The task is to locate the strain along [010] under uniaxial stress for which the band gap of Si2GeO6 (C222) equals 4.32 eV, with a tolerance of 0.01 eV. All runs use PBE in CP2K. Calculations are available only at 0, +1, +2 and +3 %, so the question can be answered only for these settings.

The search begins at +3 %, where the result is 4.28 eV.

Because the opening run at the extreme end of the range already produced a value below the target, the search could move in one direction only. At +2 % the result was 4.32 eV. With this value inside the tolerance, no further runs are needed.